We search for the pressure at which the change in volume per atom of ZnCdO2 (R3m) reaches -5.071 % within 0.200 %, using PET-OMat-S calculations in UPET 0.3.1. The available settings are limited to 2, 4, 6 and 8 GPa.

The first run, at 4 GPa, gives -3.584 %. The value exceeds the target. To find the direction, we run a second calculation at 2 GPa, which gives -1.876 %.

The last two runs define a straight line that meets the target at about 5.7 GPa. We therefore calculate at 6 GPa, the nearest option, which gives -5.150 %. This lies within the tolerance of the target, and the search ends here.